The ionisation energy of films that contain indium: locating a target value

The task is to find, among 9 films that contain indium, a crystal whose ionisation energy is 4.46 eV. A deviation of 0.03 eV is allowed. The calculations use PBEsol+D3(BJ) in SIESTA, one crystal after another. Before these calculations, the structures had been relaxed with r2SCAN. From earlier calculations, each candidate has a known band gap. The table gives them.

```json
[
  {"candidate": "AlIn2P2N(11-20)", "crystal structure": "P3m1", "film": "7.7 Å", "band gap (eV)": 0.97},
  {"candidate": "Ga2InSb3(100)", "crystal structure": "I-4m2", "film": "8.9 Å", "band gap (eV)": 0.57},
  {"candidate": "In5Sb2AsP2(11-20)", "crystal structure": "R3m", "film": "8.7 Å", "band gap (eV)": 0.97},
  {"candidate": "Al2InSb3(100)", "crystal structure": "Imm2", "film": "8.9 Å", "band gap (eV)": 0.85},
  {"candidate": "GaInS3(11-20)", "crystal structure": "R3c", "film": "9.5 Å", "band gap (eV)": 1.08},
  {"candidate": "InCdSbS(11-20)", "crystal structure": "R3m", "film": "6.6 Å", "band gap (eV)": 1.21},
  {"candidate": "In5Sb2P3(100)", "crystal structure": "Imm2", "film": "4.3 Å", "band gap (eV)": 1.60},
  {"candidate": "AlIn2Sb3(100)", "crystal structure": "I-4m2", "film": "9.1 Å", "band gap (eV)": 0.80},
  {"candidate": "Al2GaInSb2P2(010)", "crystal structure": "Cm", "film": "8.3 Å", "band gap (eV)": 0.97}
]
```

Among films that contain indium, a larger band gap mostly goes with a higher ionisation energy. This is known from earlier results, and it guides our choice.

For GaInS3(11-20), the first candidate, we get 6.26 eV.

The value is above the target. The next candidate should have a smaller band gap. We take Ga2InSb3(100), whose band gap is 0.57 eV. The result is 4.44 eV.

The search ends here, since this crystal is the one we looked for.